**Screening crystals that contain gallium by volume per atom**

Using PET-MAD-S 1.6 in UPET 0.3.1, the volume per atom was calculated for one candidate at a time, to find which of 12 crystals that contain gallium reaches 16.40 Å³, within 0.50 Å³.

The candidates are listed below together with their mean atomic mass, which was already available.

```
candidate     structure  mean atomic mass (u)
Ga4InP5              Cm                    55
AlGaInAsP2         Pmm2                    58
Al2GaIn3N6           Cm                    46
AlGa4As5            I-4                    68
Al2Ga2P3N            Cm                    38
AlGa5As3N3           Pm                    54
Sc2AlGaN4          P4mm                    30
GaInN2            F-43m                    53
Al3Ga3Au2Ir2         Pm                   107
YSc8GaN10          P2/m                    33
GaAlAs2             R3m                    62
GaIn4As3N2          R3m                    78
```

Earlier results for crystals that contain gallium show that those with a higher mean atomic mass mostly have a larger volume per atom. This guides the choice of the next candidate. A first calculation for Ga4InP5 yields a volume per atom of 21.23 Å³. Too high, so we looked for a lower mean atomic mass. The choice is Sc2AlGaN4, whose mean atomic mass is 30 u, and the result is 10.15 Å³. A linear estimate from the last two results points to a mean atomic mass near 44 u. The closest remaining candidate is Al2GaIn3N6, at 46 u, which yields 12.92 Å³. That is too low, so a crystal with a higher mean atomic mass comes next: AlGa5As3N3, with a mean atomic mass of 54 u. It gives 16.35 Å³. The search is finished: this is the crystal that was sought, found after four runs.